Searching sheets that contain bismuth for a target energy above the bulk

Among 11 sheets that contain bismuth, one with an energy above the bulk of 0.421 J/m² is sought. The tolerance is 0.004 J/m². Candidates are calculated one after the other with LDA in CP2K 2026.2.

Earlier calculations give the mean nearest-neighbour distance of each candidate. The table lists them.

| candidate | form | mean nearest-neighbour distance (Å) |
|---|---|---|
| MnBiSbTe4 | 2 layers | 2.927 |
| Bi2Se3 | 2 layers | 2.879 |
| GeBi2I2 | single layer | 3.027 |
| YBiSe2S | 2 layers | 2.754 |
| Bi3Se4 | 2 layers | 2.887 |
| AlBiS3 | 3 layers | 2.410 |
| Bi2Sb2Te5S | 2 layers | 2.968 |
| Bi5SbTe9 | single layer | 3.045 |
| BiClO | 2 layers | 2.551 |
| Bi2Se2S | 2 layers | 2.852 |
| BiSbN2F2 | single layer | 2.079 |

Among sheets that contain bismuth, a larger mean nearest-neighbour distance mostly goes with a lower energy above the bulk. Earlier results show this. The choice of candidate follows from it.

1. The opening candidate is Bi5SbTe9, with a result of 0.290 J/m².
2. That is too low. The next candidate has a smaller mean nearest-neighbour distance. It is AlBiS3, with a mean nearest-neighbour distance of 2.410 Å. It gives 0.323 J/m².
3. The result is too low. Next comes BiSbN2F2, with a smaller mean nearest-neighbour distance of 2.079 Å. Its value is 0.419 J/m².

This crystal is the one sought. The search ends.